Which of 9 crystals of space group Cm reaches a band gap of 2.0 eV, within 0.2 eV? We answer this with mBJ in VASP 6.6.1, calculating one candidate at a time. We take the crystal structures from relaxations carried out with PBE. Below, we list the mean atomic mass that is already known for each candidate.

<table>
<tr><th>candidate</th><th>mean atomic mass (u)</th></tr>
<tr><td>LuScAlGaO6</td><td>41</td></tr>
<tr><td>YAl2In2N5</td><td>44</td></tr>
<tr><td>AlIn3O6</td><td>47</td></tr>
<tr><td>Al2SiGeO7</td><td>24</td></tr>
<tr><td>Al3Ga2InP6</td><td>43</td></tr>
<tr><td>Ga3InN4</td><td>48</td></tr>
<tr><td>AlGaIn2Se6</td><td>80</td></tr>
<tr><td>Al2Ga2SiO8</td><td>27</td></tr>
<tr><td>AlGaIn3As2P3</td><td>68</td></tr>
</table>

In earlier results, crystals of space group Cm whose mean atomic mass is higher mostly show a band gap that is smaller. The choice of candidates relies on this. First, we calculate LuScAlGaO6 and obtain 5.3 eV. To bring the value down, the next candidate is AlGaIn2Se6, with a higher mean atomic mass of 80 u. It gives 1.1 eV. From a straight line through the last two points, the target lies at a mean atomic mass near 72 u. The nearest remaining crystal, AlGaIn3As2P3 at 68 u, returns 1.4 eV. The last two results, joined by a straight line, point to a mean atomic mass of about 44 u. Of the candidates left, YAl2In2N5 lies closest with 44 u. It gives 2.2 eV. The result falls within the tolerance of the target, so this crystal is the one sought, found after four runs.